I looked for the biaxial strain in the (001) plane at which SiO2 (rutile) has a band gap of 5.67 eV, within 0.03 eV. The runs used PBE in Quantum ESPRESSO. We can only run it at -3.6, -2.4, -1.2 and 0 %.

First I tried 0 %. The result was 5.07 eV.

The value from the first run was too low, and that run already used an extreme setting. So the search can only go one way. -2.4 % comes next and gives 5.46 eV.

A linear estimate from the last two runs puts the target near -3.7 %. I used -3.6 %, the closest setting available. The result was 5.68 eV.

This lies within the tolerance of the target. The search took three runs.